To see where the mean nearest-neighbour distance of Nb5Si3 (P6_3/mcm) comes to 2.5554 Å within 0.0020 Å, I varied the biaxial strain in the (11-20) plane and calculated each case with PBEsol in VASP. Any run I do has to be at one of -3, -2, -1 and 0 %, as no other settings are possible.

The first calculation was at 0 %. It came out at 2.5930 Å. The last result was too high, and since stretching a crystal usually moves its atoms apart, -2 % was the sensible next setting. That run gave 2.5669 Å.

A linear estimate from the two latest runs gives about -2.9 %. The nearest available setting is -3 %, and there the result was 2.5556 Å. So -3 % is the answer, with 2.5556 Å. I needed three runs to get there.